At which strain along [001] under uniaxial stress does the band gap of BaSrZr2O6 (P4/mmm) reach 3.76 eV? A deviation of 0.01 eV is allowed. The runs use r2SCAN in VASP. The settings at which a calculation may be performed are restricted to 0, +0.8, +1.6 and +2.4 %.

The first result is 3.79 eV. It comes from the run at 0 %. The first run used a setting at one end of the range. Its result was too high. Only settings on one side remain. The next run uses +1.6 %. It gives 3.72 eV. A linear estimate puts the target near +0.69 %. The nearest setting available is +0.8 %. There the result is 3.75 eV. At +0.8 % the value is 3.75 eV. That is within the tolerance. The search is done after three runs.